Calculations with LDA in SIESTA 5.4.2 are used to find the strain along [0001] under uniaxial stress at which Sn5Te3Se2 (R-3m) has a density of 6.469 g/cm³, to within 0.004 g/cm³. Calculations are available for -2.4, -1.2, 0, +1.2 and +2.4 % only.

Starting at 0 %, a value of 6.508 g/cm³ is obtained. The result is too high, and stretching a crystal usually lowers its density. The next setting is therefore +2.4 %, for which 6.468 g/cm³ is obtained. With this, the tolerance is satisfied. In total, two runs were made.